For Sc2ZnO4 (spinel), we look for the biaxial strain in the (001) plane that gives a band gap of 3.696 eV within 0.001 eV. Each run is a calculation with r2SCAN+D3(BJ) in the unnamed plane-wave code. Only the settings -2, -1, 0, +1 and +2 % can be used in the calculations.

At +2 %, the calculation yields 3.612 eV. An extreme setting was tried first. Its result falls short of the target, which leaves settings on one side only. Next: +1 %, with 3.649 eV. According to a straight line through the last two points, the target lies at roughly -0.3 %. At 0 %, the nearest available setting, the value is 3.689 eV. The direction is correct, yet the step was too small. We proceed to -1 % and obtain 3.694 eV. Since the previous step did not go far enough, the search continues at -2 %, with the result 3.696 eV. This result lies within the tolerance of the target, and the search ends here.